The aim is to identify which of 10 sheets that contain lead has an ionisation energy of 6.7 eV, to within 0.1 eV. The ionisation energy is calculated with PBEsol in Quantum ESPRESSO, one candidate at a time. Values of the band gap, obtained in earlier calculations, are available for all candidates and are given below.

| candidate | band gap (eV) |
|---|---|
| CdPb5O6 | 2.319 |
| Sc2Pb2S5 | 0.490 |
| PbI2 | 2.472 |
| GeSnPb6I16 | 2.038 |
| HgPbBr4 | 1.955 |
| PbBr2 | 2.669 |
| PbSb2Te4 | 0.727 |
| CdPbBr4 | 2.959 |
| PbTe | 1.116 |
| PbCl2 | 2.948 |

For sheets that contain lead, previous results suggest that the band gap and the ionisation energy tend to rise together: those with a larger band gap mostly have a higher ionisation energy. This serves as a guide in the present search.

For CdPb5O6, the first crystal considered, the ionisation energy comes out as 4.6 eV. This value is too low, so a crystal with a larger band gap is considered next: CdPbBr4, whose band gap is 2.959 eV. It gives 6.7 eV. The deviation from the target lies within the tolerance. This crystal is accordingly the one sought, found after two runs.